Runs with r2SCAN in VASP search for the biaxial strain in the (001) plane that brings the density of Ti5Nb2NiSi8 (Pm) to 4.937 g/cm³, within 0.007 g/cm³. Runs are possible only at -1, 0, +1 and +2 %.

At -1 %, the first result is 5.030 g/cm³.

So far the result is too high, and stretching a crystal usually lowers its density. That points to +1 %, which gives 4.935 g/cm³.

Close enough to 4.937 g/cm³. The search stops after two runs.

For exactly 4.937 g/cm³, interpolation between runs gives about +0.96 %.